Using SevenNet 0.13.0 with SevenNet-0, the workflow calculates the mean nearest-neighbour distance of 10 crystals that contain palladium one by one until it finds a value of 2.4380 Å, within 0.0200 Å. The mean atomic mass of every candidate is already known and is listed in the table below.

| candidate | structure | mean atomic mass (u) |
|---|---|---|
| Ni4Pd | C2/m | 68.2 |
| Fe3Pd | Cu3Au type | 68.5 |
| Au2PdPbO4 | I-4m2 | 96.4 |
| Pd4SeS7 | R3 | 60.8 |
| TaPd3 | I4/mmm | 125.1 |
| Pd4Se | P-42_1c | 100.9 |
| Pd2Mo | Immm | 102.9 |
| Li2Pd4BiAsO8 | P4mm | 53.2 |
| PdIrRu2Si2 | P-6m2 | 92.8 |
| Mn5Pd3Pt2 | P2/m | 98.4 |

Among crystals that contain palladium, earlier results show that those with a higher mean atomic mass mostly have a larger mean nearest-neighbour distance. This guides the choice of the next candidate.

The search starts with Fe3Pd, and the calculation gives 2.6394 Å.

With the last result too high, Li2Pd4BiAsO8 is chosen next for its lower mean atomic mass of 53.2 u. Its calculation gives 1.9941 Å.

Drawing a straight line through the two most recent results places the target near a mean atomic mass of 63.7 u. The nearest remaining crystal is Pd4SeS7, at 60.8 u, which yields 2.2644 Å.

A straight line through the last two results puts the target at a mean atomic mass of about 65.7 u. Of the remaining candidates, Ni4Pd comes closest with 68.2 u, and it gives 2.4658 Å.

With the results in hand, the search comes to an end without a crystal that fits. Both the guiding rule and the values so far indicate a mean atomic mass between 60.8 u and 68.2 u for the wanted crystal, but the untried candidates all fall outside that range. The best approach to 2.4380 Å was Ni4Pd's, at 2.4658 Å.